Let us find the biaxial strain in the (0001) plane at which Sb2Te2Se (R-3m) reaches a maximum zone-centre phonon frequency without LO shift of 183.45 cm⁻¹, to within 0.70 cm⁻¹. We try settings one at a time, calculating each with VASP at the PBE+D3(BJ) level. Keep in mind that results can be obtained for -2, -1, 0, +1 and +2 % only, so those are the settings we can check.

We start at 0 %. The result is 179.94 cm⁻¹.

We are below the target and need a second point to find the direction. At +2 %, the result is 172.73 cm⁻¹.

A straight line through the last two runs reaches the target at about -1.0 %. The nearest available setting is -1 %, and it gives 183.41 cm⁻¹.

We are within the tolerance now, and the search stops.